Using PBE in SIESTA, we look for the biaxial strain in the (0001) plane that brings the minimum direct gap of ScAlO3 (R32) to 3.96 eV, within 0.03 eV. What we have to work with is a fixed set of settings, namely -2, -1, 0, +1 and +2 %.

The first run is at 0 %, and it comes out at 4.40 eV. We're too high, and we need a second point to see the trend, so we run at -1 %. The result is 4.47 eV. Since the value moved away from the target, we go to the other side, at +2 %, and the result is 3.97 eV. This lands close enough to 3.96 eV, so we are done after three runs.